Which of 14 crystals that contain gallium has a shear modulus of 20.0 GPa, within 3.0 GPa? We calculate the shear modulus with SevenNet-0 in SevenNet 0.13.0, one candidate at a time. The table below collects the formation energy of the candidates, taken from earlier calculations.

| candidate | structure | formation energy (eV/atom) |
|---|---|---|
| AlGa2Ag3Se6 | C2 | −0.5006 |
| KNaGa2O4 | P1 | −1.7528 |
| MgZnAl3GaO8 | R3m | −2.6237 |
| GaIr | CsCl type | −0.4052 |
| AlGaO3 | Imma | −2.3479 |
| Gd2GaAu2As | P-6m2 | −0.9197 |
| YGaIn2O6 | R3 | −2.1246 |
| Al2Ga4SbN5 | P3m1 | −0.6255 |
| Al3GaSbAs2P | Pm | −0.4027 |
| ZnGa4CdO8 | C2/m | −1.6437 |
| GaCuSn2O6 | R3 | −1.4080 |
| Ga2SiO5 | Pnma | −2.2215 |
| V4GaTe8 | F-43m | −0.3536 |
| ScGa2InO6 | P1 | −2.1500 |

In earlier results for crystals that contain gallium, the formation energy and the shear modulus mostly move in opposite directions, so a higher formation energy points to a lower shear modulus. This guides the choice.

The search starts with AlGaO3, which gives 102.4 GPa. Too high. The next choice is V4GaTe8, with a higher formation energy of −0.3536 eV/atom, and it yields 11.1 GPa. The linear estimate from the last two results is a formation energy of about −0.5480 eV/atom. The closest remaining candidate is AlGa2Ag3Se6, with −0.5006 eV/atom, and it yields 13.4 GPa. From a linear estimate, a formation energy of about −0.9224 eV/atom should hit the target. Of the remaining crystals, Gd2GaAu2As is closest at −0.9197 eV/atom, and its result is 19.4 GPa. After four runs, we have found a match: Gd2GaAu2As, with 19.4 GPa.